The task is to find, among 12 crystals that contain indium, a crystal whose mean nearest-neighbour distance is 3.14 Å within 0.03 Å. Each candidate is calculated in turn with SevenNet-l3i5, using SevenNet.

The following table gives the known mean atomic mass for every candidate.

```
candidate    structure  mean atomic mass (u)
In5AsP4           Imm2                  77.3
ScIn3N4          P-43m                  55.7
ScGa2InO6           R3                  39.5
Y6ScInN8          C2/m                  50.3
YSc4AlIn2N8         Pm                  39.8
Ga2InSb3        Cmc2_1                 103.3
InPd6BBi           P-6                 108.1
GaIn3As2P2         R3m                  78.2
InBiF4            Cmmm                  66.6
In4Ag           I4/mmm                 113.4
NaInO2            R-3m                  42.5
Lu3Al4InO12         R3                  47.0
```

Earlier results for crystals that contain indium show that those with a higher mean atomic mass mostly have a larger mean nearest-neighbour distance. This guides the choice of the next candidate. The first candidate is GaIn3As2P2, with a mean nearest-neighbour distance of 2.55 Å. The value falls short of the target. A crystal with a higher mean atomic mass is next, In4Ag with 113.4 u, and it gives 3.13 Å. This crystal is the one sought, and the search ends.